Candidates: 12 films with (11-20) faces. Target electron affinity: 2.091 eV, within 0.100 eV. Method: LAK in VASP, one candidate at a time. The structures were relaxed beforehand with PBEsol.

Known values of the band gap, from earlier calculations, are as follows:

```
candidate          crystal structure                     film  band gap (eV)
CdHgTeS(11-20)                  P3m1                    8.7 Å           1.44
Mg3P2(11-20)                   P-3m1                    6.2 Å           1.31
Be3Si3SbP5(11-20)                  –  11 Å, Sb at the surface           0.58
Si(11-20)                   P6_3/mmc          7.6 Å, H-capped           2.23
Na2YBiS4(11-20)                    –    8 Å, Y at the surface           3.15
CdPbTeSe(11-20)                 P3m1                    4.6 Å           2.22
Pb2SeS(11-20)                   R-3m                    8.5 Å           1.61
BeSiP2(11-20)                      –   11 Å, P at the surface           0.55
CsInO2(11-20)               P6_3/mmc                    3.4 Å           2.71
GaAlN2(11-20)                   P3m1                    9.4 Å           2.90
Ga5Sb2As2P(11-20)                R3m                    6.2 Å           0.47
ZrSiC2(11-20)                    R3m                    9.9 Å           1.02
```

Earlier results for films with (11-20) faces show a trend. Those with a larger band gap mostly have a smaller electron affinity. This guides the choice.

First up: Ga5Sb2As2P(11-20), with a calculated electron affinity of 4.612 eV. The result exceeds the target. So the search moves to a larger band gap, picking GaAlN2(11-20) (2.90 eV). The result is 3.187 eV. The value lies above the target. A candidate with a larger band gap is needed. Na2YBiS4(11-20), at 3.15 eV, gives 2.154 eV. This is the crystal sought. The search ends.